Which pressure gives AlPO4 (P3_221) a minimum direct gap of 6.286 eV, within 0.040 eV? We address this with RPBE calculations in VASP 6.6.1. We used structures relaxed previously with PBE. Calculations are available only at 0, 5, 10, 15 and 20 GPa.

The first run, at 0 GPa, gives 5.817 eV. The first run used a setting at one end of the range and gave a value that is too low. Only settings on one side remain. The next run therefore uses 5 GPa, which gives 6.151 eV.

The change moved toward the target but fell short. The next run goes further, to 10 GPa. This yields 6.303 eV. The target, 6.286 eV, is thus met within the tolerance. In total the search took three runs. Between the runs, interpolation gives about 9.44 GPa for exactly 6.286 eV.